For AlCo (CsCl type), the pressure is sought at which the Fermi velocity comes to 3.008 ×10⁵ m/s within 0.010 ×10⁵ m/s. The runs use PBEsol in VASP 6.6.1. Calculations are available only at the following settings: 0, 3, 6, 9 and 12 GPa.

The run at 0 GPa comes first and gives 2.956 ×10⁵ m/s. Because the first setting lay at the limit of the range and the value came out too low, only one side is left to search. The run at 3 GPa gives 3.012 ×10⁵ m/s. This is within the tolerance, which ends the search after two runs.